Finding a target Young's modulus among crystals that contain carbon

The task is to find which of 10 crystals that contain carbon has a Young's modulus of 546.4 GPa, within 20.0 GPa. We calculate the Young's modulus for one candidate at a time with PBEsol in GPAW 26.7.0.

Earlier calculations give the formation energy for each of the candidates, as listed below.

```
candidate,formation energy (eV/atom)
Ge2PbC3 (P3m1),0.8496
Si3SnC4 (Amm2),0.1050
Y3TlC (Pm-3m),-0.5783
Si3SnC4 (P-43m),0.0836
TiMo2SiC4 (P3m1),0.1943
TaWC2 (P4/mmm),-0.2365
TaWSiC (P3m1),-0.2043
HfNbC2 (P4/nmm),-0.8165
TaC (rock salt),-0.6710
KAgMo2C2 (P-6m2),0.5246
```

Among crystals that contain carbon, a higher formation energy mostly goes with a lower Young's modulus, according to earlier results. That helps us decide which candidate to try.

The search begins with TaWSiC. Its Young's modulus is 312.5 GPa.

We are below the target. The next crystal, TaC, has a lower formation energy (-0.6710 eV/atom) and gives 558.8 GPa.

This is the crystal we were looking for, so the search stops here.